The search described here concerns the strain along [111] under uniaxial stress at which the band gap of Ba2ZrPbO6 (Fm-3m) attains 2.395 eV, allowing a deviation of 0.004 eV. It relies on calculations with WC, run in GPAW. Only the settings -1, -0.5, 0, +0.5 and +1 % are accessible to calculation.

The first run, at 0 %, gives 2.377 eV. As the value is too low and the direction of change is not yet known, a second run at −1 % is performed, with a result of 2.408 eV. A linear estimate based on the last two results places the target near −0.58 %. The run is therefore made at −0.5 %, the closest available setting, and yields 2.393 eV. The result is therefore close enough to the target of 2.395 eV, and the search ends after three runs.